### Reaching a chosen volume per atom in W3MoS8 (P-6m2) by adjusting the biaxial strain in the (0001) plane

We determine the biaxial strain in the (0001) plane at which the volume per atom of W3MoS8 (P-6m2) reaches 15.709 Å³ within 0.060 Å³, using LDA calculations in SIESTA 5.4.2. We considered exclusively the values -4.5, -3, -1.5 and 0 %.

Initially, at 0 %, the value is 16.868 Å³. Because stretching a crystal usually gives it more volume, a result that is too high points to -1.5 % as the next setting. This run gives 16.461 Å³. The linear estimate from the last two runs is about -4.3 %. At -4.5 %, nearest to it, the result is 15.688 Å³. Since this matches the target of 15.709 Å³ within the tolerance, no further runs are needed.